This search asks which biaxial strain in the (0001) plane gives YAgO2 (P6_3/mmc) a maximum zone-centre phonon frequency without LO shift of 612.00 cm⁻¹, to within 0.60 cm⁻¹. Each step is a PBE calculation in VASP. Each candidate setting must come from this list: 0, +1.2, +2.4 and +3.6 %.

The search opens at 0 % with a result of 621.48 cm⁻¹.

The search starts at an extreme setting, and the value there is too high. That leaves only one direction to go. Setting +2.4 % comes next and yields 613.98 cm⁻¹.

The direction is right, the distance not yet. At +3.6 %, the value is 610.75 cm⁻¹.

The target of 612.00 cm⁻¹ falls in the gap between neighbouring settings +2.4 % and +3.6 %, and both results miss it by more than the tolerance. The search therefore settles on the nearer one, +3.6 %, with 610.75 cm⁻¹, and notes that a straight line between the two results meets the target at about +3.1 %.

Every run mentioned so far appears in the table below, listed in the order it took place.

| strain (%) | max. phonon at Γ, no LO shift (cm⁻¹) |
|---|---|
| 0 | 621.48 |
| 2.4 | 613.98 |
| 3.6 | 610.75 |